Search over biaxial strain in the (110) plane for a set density of ScAl3 (Cu3Au type)

Question: at which biaxial strain in the (110) plane does the density of ScAl3 (Cu3Au type) reach 3.17 g/cm³, within 0.01 g/cm³? Calculations with PBEsol in GPAW are used to find out. Runs can be done only at -4.5, -3, -1.5 and 0 %.

Starting at -3 %, the calculation gives 3.23 g/cm³. Stretching a crystal usually lowers its density. With the value too high, that points to -1.5 % as the next setting. Result: 3.16 g/cm³. That is within the tolerance of the target, so the search stops here.